### Dependence of the mean nearest-neighbour distance of TaP (I4_1md) on biaxial strain in the (100) plane

At which biaxial strain in the (100) plane does the mean nearest-neighbour distance of TaP (I4_1md) equal 2.5421 Å, within 0.0030 Å? SCAN calculations in VASP 6.6.1 are used to answer this. Runs are available at -3, -1.5, 0, +1.5 and +3 % and at no intermediate or further settings.

The first calculation is done at -3 % and gives 2.4814 Å. Because stretching a crystal usually moves its atoms apart, a value that is too low indicates which side to search. The next setting was -1.5 %, and the result was 2.4960 Å.

The straight line through the two most recent results crosses the target at about +3.2 %. At +3 %, the nearest setting available, the result is 2.5412 Å. This is sufficiently close to the target of 2.5421 Å, so the search ends after three runs.